## The biaxial strain in the (100) plane required for a set in-plane stress in SiO2 (I-42d)

For SiO2 (I-42d), the in-plane stress depends on the biaxial strain in the (100) plane. Using PET-MAD-S 1.6 in UPET, we search for the biaxial strain in the (100) plane that gives −1.45 GPa, within 0.30 GPa. Consider only -2.4, -1.2, +1.2 and +2.4 %, since runs at any other setting are not possible here.

We begin at +2.4 % and obtain 2.50 GPa.

With the value too high, the next setting is chosen on the side indicated by the fact that more stretching needs more tensile stress. This is +1.2 %, and the result is 1.20 GPa.

From the last two runs, a linear estimate gives −1.2 %. The run at the nearest setting, −1.2 %, yields −1.49 GPa.

This meets the target of −1.45 GPa within the tolerance. The search ends after three runs.